We want the biaxial strain in the (100) plane that brings the volume per atom of NiPtSi2 (Pmn2_1) to 13.700 Å³, with a tolerance of 0.020 Å³. To find it, we run calculations with PBE in the unnamed plane-wave code at several settings. For this exercise, a calculation can be done at -1.6, -0.8, 0, +0.8 and +1.6 %, but not in between or beyond these values.

The first run, at 0 %, gives 13.884 Å³. With the result too high, we use a piece of physics: stretching a crystal usually gives it more volume. That puts the next setting at −0.8 %, and the calculation gives 13.788 Å³.

Drawing a straight line through the last two points, we expect the target near −1.53 %. We run the closest setting, −1.6 %, and get 13.688 Å³. That is close enough to the target of 13.700 Å³, and we can stop.